We now use VASP and PBEsol to find out at what share of Br replaced by I the lattice parameter c of CaBr2 (Pnnm) comes to 4.46 Å, allowing a tolerance of 0.01 Å. Runs are possible at 0, 12.5, 62.5, 75 and 100 %, and at no other settings in between or beyond these.

Our first calculation is at 100 %. The result is 4.56 Å. Our first run sat at one end of the range of settings, and the value it gave was too high. The only way forward is towards the other end, so we try 75 % next and obtain 4.48 Å. We are getting closer, but not yet there. Going further, to 12.5 %, gives 4.33 Å. A straight line through the last two runs reaches the target at about 67 %. The nearest setting available is 62.5 %, which gives 4.46 Å. This lies within the tolerance, so the search is finished after four runs.